## Determination of the pressure that yields a prescribed lattice parameter a in TaNbCN (P3m1)

A sequence of runs with SCAN in VASP is carried out to identify the pressure at which the lattice parameter a of TaNbCN (P3m1) equals 3.005 Å within 0.001 Å. The settings considered here are restricted to 0, 2.5, 5 and 7.5 GPa.

A first calculation at 0 GPa gives 3.013 Å. It is known that pressure usually shortens the lattice parameters. With the current value too high, the calculation was therefore repeated at 2.5 GPa, which yielded 3.005 Å. The target is thus reached within the tolerance, and the search was completed after two runs.